**Finding the pressure that gives ZnO (wurtzite) the wanted volume per atom**

Problem: at which pressure does the volume per atom of ZnO (wurtzite) reach 12.25 Å³, to within 0.03 Å³? We answer this with PBE calculations in CP2K 2026.2. Keep in mind that calculations are available only at 0, 2.5, 5 and 7.5 GPa, so the answer has to be one of these settings.

We start at 0 GPa and obtain 12.47 Å³. So far the result is too high. Recall that pressure lowers the volume per atom. Following that, we try 5 GPa next and obtain 12.02 Å³.

The linear estimate through the last two runs is about 2.4 GPa. At 2.5 GPa, the nearest setting available, the result is 12.24 Å³. That is close enough to the target of 12.25 Å³, and the search ends after three runs.

The table below lists all runs described above, in the order in which they were made.

```
pressure (GPa)  volume per atom (Å³)
0                              12.47
5                              12.02
2.5                            12.24
```